Dependence of the surface energy of GeO2 (Pbcn) on thickness of a film with (010) faces

For GeO2 (Pbcn), the thickness of a film with (010) faces is sought at which the surface energy comes to 0.994 J/m², with a tolerance of 0.010 J/m². The runs are PBE calculations performed in VASP. Calculations can be carried out only at 5.4, 8.1, 10.8 and 13.5 Å.

A first calculation at 13.5 Å gives 1.220 J/m². The search began at an extreme of the available settings. The value obtained there was too high, which leaves only settings on one side. Of these, 10.8 Å is taken next and gives 1.217 J/m². Since the last step moved towards the target without reaching it, the setting is advanced further, to 8.1 Å, where the value is 1.204 J/m². The last step went in the right direction but not far enough. The next run, at 5.4 Å, further along, gives 0.989 J/m². The target, 0.994 J/m², is thus reached within the tolerance after four runs.

All runs discussed in this section are summarised in the table below, in the order of execution.

```
thickness (Å)  surface energy (J/m²)
13.5                           1.220
10.8                           1.217
8.1                            1.204
5.4                            0.989
```